The aim here is to find the pressure at which Y2GaInSe6 (P-6m2) has a mean nearest-neighbour distance of 2.634 Å, give or take 0.004 Å, using calculations with PET-OMat-S in UPET 0.3.1. The choice is limited, as the calculations can be carried out only at 0, 2, 4 and 6 GPa.

Starting at 0 GPa, we obtain 2.701 Å.

So far the value is too high. Since pressure usually brings the atoms closer together, the next setting to try is 4 GPa, which gives 2.636 Å. The result is within the tolerance, so the search finishes after two runs.